Using UPET with PET-OMat-S, I determine which of 9 crystals of three elements has a transverse speed of sound of 2.35 km/s, to within 0.10 km/s, by calculating one candidate after another. Before starting, I collect the known mean nearest-neighbour distance of each candidate from earlier calculations in a table.

```
candidate,structure,mean nearest-neighbour distance (Å)
HfAlPd,half-Heusler,2.6838
NbW7C8,Fm-3m,2.1866
Li3FeN2,Ibam,2.0212
MgCd2Te3,P3m1,2.8441
InBi2N3,P-3m1,2.4846
LiCu4S4,P-3m1,2.2723
AlGa4P5,I-4,2.3823
Ru2SiGe,P2_1/m,2.4611
SiTeO4,Cmmm,1.8792
```

In earlier results for crystals of three elements, the ones with a larger mean nearest-neighbour distance have mostly shown a lower transverse speed of sound. This guides which candidate I try next.

The first candidate is Li3FeN2, which gives 4.58 km/s. The value is above the target. I move to InBi2N3, whose mean nearest-neighbour distance is larger (2.4846 Å), and obtain 2.29 km/s. That matches the target of 2.35 km/s within the tolerance, and I stop after two runs.